Using PBEsol in SIESTA, I calculate the band gap of 15 crystals of space group R32 one by one until one comes to 1.013 eV, within 0.100 eV.

The table below lists the formation energy of each candidate, taken from earlier calculations.

| candidate | formation energy (eV/atom) |
|---|---|
| InPd5 | -0.2902 |
| ScIn3O6 | -2.1565 |
| Sr3LaSi8 | -0.4712 |
| GaAg3O3 | -0.4874 |
| YAlSe3 | -1.3203 |
| Lu2YScO6 | -3.4778 |
| SrAl2PbO6 | -2.4614 |
| LaFe2BiO6 | -1.9564 |
| ScBiO3 | -2.4916 |
| Mn3Au3O8 | -0.7834 |
| SrZrAl2O6 | -3.1709 |
| BaZrAl2O6 | -3.0568 |
| YAlO3 | -3.2355 |
| Ca6Ti2CoNiO12 | -2.8002 |
| Ga3InB4O12 | -2.1505 |

I choose the candidates using a trend from earlier results: among crystals of space group R32, the band gap is mostly smaller where the formation energy is higher. I begin the search with GaAg3O3 and obtain 0.000 eV. Too low. The next candidate should have a lower formation energy, so I pick YAlSe3 (-1.3203 eV/atom), which gives 1.075 eV. It matches the target of 1.013 eV within the tolerance, so this is the crystal I was looking for.